# Finding the biaxial strain in the (100) plane that gives ScTaO4 (P2_1) the wanted volume per atom

At which biaxial strain in the (100) plane does the volume per atom of ScTaO4 (P2_1) reach 11.185 Å³, within 0.030 Å³? I answer this question with PBEsol calculations in GPAW. The settings at which I am able to carry out runs are 0, +1.5, +3 and +4.5 %.

The first run, at 0 %, gives 10.785 Å³. My result is too low at this point. Since stretching a crystal usually gives it more volume, the next setting should be +3 %. It gives 11.203 Å³. That is close enough to the target of 11.185 Å³, and I stop after two runs. Between the runs, an interpolation places exactly 11.185 Å³ at roughly +2.87 %.